## Finding the biaxial strain in the (0001) plane that sets the density of Zr4AlCdC2 (P-6m2)

For Zr4AlCdC2 (P-6m2), the biaxial strain in the (0001) plane is varied until the density lies within 0.01 g/cm³ of 6.01 g/cm³. The density at each setting is calculated with PBE in GPAW 26.7.0. Runs are available only at -1.5, -0.75, 0, +0.75 and +1.5 %.

The search starts at 0 %, where the value is 6.14 g/cm³.

The result so far is too high. Since stretching a crystal usually lowers its density, the next run uses +1.5 %, which gives 6.01 g/cm³. The value falls inside the tolerance, and the search ends here.